## Which of the films that contain silicon has the surface energy we want?

Which of 12 films that contain silicon has a surface energy of 1.545 J/m², within 0.060 J/m²? Calculations with PBEsol in GPAW, one candidate at a time, can find out.

As a starting point, here is the mean nearest-neighbour distance of each candidate from earlier calculations.

```
candidate       crystal structure    film  mean nearest-neighbour distance (Å)
Si3Ge2C(100)                 Imm2   3.6 Å                                1.989
TiSiC2(11-20)                P3m1   6.5 Å                                1.869
CoNiSi4(100)               P4/nmm   7.5 Å                                2.299
Si5Ge3C2(100)                Imm2   5.2 Å                                2.105
Ta3Si5Ge(001)                  C2   6.6 Å                                2.610
W2MoSi5Ge(010)                 Cm   6.8 Å                                2.544
Si2Ge5C(11-20)               P3m1   5.7 Å                                2.238
VSi2(0001)                 P6_422  12.6 Å                                2.472
FePdSi4(11-20)               R-3m   5.6 Å                                2.298
ZnSiN2(11-20)                R-3m   5.6 Å                                1.832
NbSi2(0001)                P6_222  13.1 Å                                2.567
TiTaSi2(11-20)              P-6m2   8.7 Å                                2.564
```

Among films that contain silicon, a larger mean nearest-neighbour distance has mostly gone together with a higher surface energy in earlier results, and that pattern guides the search.

1. To begin, W2MoSi5Ge(010) is calculated. Its surface energy is 2.390 J/m².
2. Since the value is above the target, Si2Ge5C(11-20) follows, its mean nearest-neighbour distance of 2.238 Å being smaller. It returns 0.589 J/m².
3. A straight line through the last two results puts the target at a mean nearest-neighbour distance of about 2.400 Å. Of the candidates left, VSi2(0001) comes nearest (2.472 Å), and it gives 2.393 J/m².
4. By a linear estimate from the last two results, the target lies near a mean nearest-neighbour distance of 2.362 Å. The closest remaining candidate is CoNiSi4(100), at 2.299 Å, which yields 1.752 J/m².
5. Going by a straight line through the last two results, the target should sit at a mean nearest-neighbour distance of about 2.243 Å. Next comes FePdSi4(11-20) (2.298 Å), giving 1.575 J/m².

This is the crystal the search was looking for, found after five runs.